Finding the biaxial strain in the (0001) plane that gives WS2 (P6_3/mmc) the wanted volume per atom

The task is to find out at which biaxial strain in the (0001) plane the volume per atom of WS2 (P6_3/mmc) equals 16.9 Å³, within 0.1 Å³, using calculations with PBE+D3(BJ) in GPAW. The available settings are -3, -1.5, 0, +1.5 and +3 %, and runs can only be done at these values.

At 0 %, the first calculation gives 17.4 Å³. So far the value is too high. Here some physics helps: stretching a crystal usually gives it more volume. Following that, we try -1.5 % and get 17.0 Å³. This result is within the tolerance, and we are done after two runs.